# Biaxial strain in the (0001) plane as a control on the band gap of Si3Ge3N8 (P-6)

At which biaxial strain in the (0001) plane does the band gap of Si3Ge3N8 (P-6) reach 3.46 eV, within 0.01 eV? I answer this question with calculations using PBE in GPAW. The crystal structures used here had previously been relaxed with PBEsol. The available data are limited to the settings -2, -1, 0, +1 and +2 %.

The first run, at 0 %, gives 3.28 eV. Being below the target, this result calls for a second run to establish the direction. At +2 % I obtain 2.80 eV.

The straight line through the previous two results meets the target near −0.8 %. I chose −1 % as the closest setting and obtained 3.43 eV. I continued in the same direction, to −2 %, since the previous step had not gone far enough. The result there is 3.46 eV. With this result inside the tolerance, no further runs are needed. The search took four runs.